Reaching a wanted mean nearest-neighbour distance in PbSe (rock salt): a scan of the pressure

The question here is which pressure brings the mean nearest-neighbour distance of PbSe (rock salt) to 2.99 Å within 0.01 Å. It is answered with PBEsol calculations in CP2K 2026.2. At settings other than 0, 2, 4 and 6 GPa, no runs could be done.

We start at 0 GPa, which gives 3.09 Å. Up to this point the value was too high. It is known that pressure usually brings the atoms closer together, so the search moved to 4 GPa and obtained 3.02 Å. A linear estimate from the last two runs puts the target at about 5.7 GPa, so the next run is at 6 GPa, the nearest setting available. It gives 2.99 Å. The difference from the target is within the tolerance, and the search was complete after three runs.